To find a crystal among 13 crystals that contain silicon with a density of 4.3 g/cm³ (within 0.1 g/cm³), I calculated candidates one at a time using PBE in VASP 6.6.1. For all candidates, the mean atomic mass is known beforehand:

```
candidate,mean atomic mass (u)
CdSi2 (I4/mcm),56.19
MoSi7 (C222),36.57
FeSi (Fd-3m),41.97
Si3Ge (P-4m2),39.22
SiGeTe2S2 (P6/mmm),70.01
Si3Sb2 (R-3m),65.55
CdSi4O (F-43m),40.12
SiGe5 (P4/mmm),65.21
PrBe3Si (P2/m),39.21
Co2Si3 (P-3m1),40.42
Si3B (P-62m),23.77
SiP5 (P3m1),30.49
NiSi (P4/mmm),43.39
```

Earlier results for crystals that contain silicon show that those with a higher mean atomic mass mostly have a higher density, which helps guide the choice.

1. The first candidate is PrBe3Si, and its density comes out as 3.9 g/cm³.
2. That is too low, so a crystal with a higher mean atomic mass comes next: NiSi, whose mean atomic mass is 43.39 u. It gives 6.3 g/cm³.
3. From a linear estimate, the target should be near a mean atomic mass of 39.91 u. Among the remaining crystals, CdSi4O (40.12 u) is closest and gives 4.3 g/cm³.

It falls within the tolerance, so the crystal has been found.